Which pressure gives CoRh (R-3m) a mean nearest-neighbour distance of 2.602 Å, to within 0.001 Å? This is determined by calculations with MACE-MPA-0 in MACE. No settings other than 0, 1.5, 3 and 4.5 GPa can be run.

The first run, at 0 GPa, gives 2.618 Å. The result so far is too high, and pressure usually brings the atoms closer together. This points to 3 GPa. Result: 2.606 Å.

From the last two runs, a linear estimate gives roughly 4.0 GPa. The closest setting that can be used is 4.5 GPa. It yields 2.600 Å. Result: no setting within tolerance. Best available is 4.5 GPa at 2.600 Å. The target of 2.602 Å falls between 3 GPa and 4.5 GPa, and a linear fit between them gives about 4.0 GPa.

For reference, the runs described so far, in the order they were made:

| pressure (GPa) | mean nearest-neighbour distance (Å) |
|---|---|
| 0 | 2.618 |
| 3 | 2.606 |
| 4.5 | 2.600 |